Which of 11 crystals that contain tantalum has a shear modulus of 35 GPa, within 3 GPa? We calculate the shear modulus for one candidate at a time with PET-MAD-S 1.6 in UPET 0.3.1.

Earlier calculations give the mean nearest-neighbour distance of every candidate. The values are listed below.

| candidate | structure | mean nearest-neighbour distance (Å) |
|---|---|---|
| Ta5NbV2C8 | P2/m | 2.18 |
| TaWMoN3 | P3m1 | 2.17 |
| NaLiTa2O4 | P-3m1 | 2.15 |
| TaNbVC3 | P-3m1 | 2.17 |
| KTaSe3 | cubic perovskite | 2.75 |
| TaNbAs2 | Imm2 | 2.62 |
| TaNb6C7 | P-6m2 | 2.27 |
| TaNb3N4 | P-6m2 | 2.21 |
| SrTaNO2 | I4/mcm | 2.15 |
| TaNb5P6 | Cm | 2.54 |
| TaWMo4 | Cmme | 2.73 |

Among crystals that contain tantalum, a larger mean nearest-neighbour distance mostly goes with a lower shear modulus. Earlier results show this, and the search uses it.

Candidate 1 is TaNb6C7, with a result of 76 GPa. This is too high. So a crystal with a larger mean nearest-neighbour distance is next: TaNb5P6, with 2.54 Å. It gives 98 GPa. Against the rule of thumb, TaNb5P6 moved away from the target. Other factors than mean nearest-neighbour distance matter too. We go on. Because the result lies above the target, the choice falls on a crystal with a larger mean nearest-neighbour distance, namely KTaSe3 (2.75 Å). The calculated value is 36 GPa. This is the one that was looked for. The search stops after three runs.